This section searches 12 crystals that contain platinum for a crystal with a density of 17.6 g/cm³, allowing a deviation of 0.4 g/cm³. Calculations with PBEsol in VASP are carried out for one candidate after another. The table lists each candidate together with its mean atomic mass, which is already known.

| candidate | mean atomic mass (u) |
|---|---|
| CaCdPt2 (Heusler) | 136 |
| CoNi2Cu6Pt3 (Pmm2) | 95 |
| Fe3CoNi4Pt4 (Pmm2) | 103 |
| MnFeNi3Pt3 (P4mm) | 109 |
| AgPt2Ir (C2/m) | 173 |
| PtIr (P-3m1) | 194 |
| NiPt3Si4 (P2_1/m) | 95 |
| Co4Ni2PtIrSi8 (Cm) | 60 |
| La2Al3Ga3Pd2Pt2 (P-3m1) | 98 |
| ZnPtSi2 (P-3m1) | 79 |
| Pt3Ru3W2 (P-6m2) | 157 |
| HgPtO2 (P2_1/c) | 107 |

In earlier results for crystals that contain platinum, those with a higher mean atomic mass mostly had a higher density. The search relies on this trend when choosing candidates.

For the first candidate, ZnPtSi2, the calculated density is 8.0 g/cm³. The result lies below the target, so the search turns to Pt3Ru3W2, whose mean atomic mass of 157 u is higher. Its calculated value is 18.1 g/cm³. The result lies above the target, so the search turns to CaCdPt2, whose mean atomic mass of 136 u is lower. Its calculated value is 12.3 g/cm³. The interval from 136 u to 157 u is where, according to the results and the guiding rule, the mean atomic mass of the wanted crystal should lie. None of the candidates not yet computed falls inside it, and the search therefore ended without a result. Its closest approach was Pt3Ru3W2, at 18.1 g/cm³.